**Setting the thickness of a film with (100) faces to reach a target electron affinity in HfO2 (P4_2/nmc)**

At which thickness of a film with (100) faces does the electron affinity of HfO2 (P4_2/nmc) come to 2.267 eV, within 0.020 eV? We answered this with PBE calculations in VASP 6.6.1. Only 3.6, 5.4, 7.2 and 9 Å are available as settings for the runs.

At 5.4 Å, the result is 2.209 eV. The value falls short of the target. A second run at 9 Å gives 1.928 eV. The value moved away from the target. The next run, at 3.6 Å on the other side, gives 2.253 eV. This meets the target within the tolerance. The search required three runs.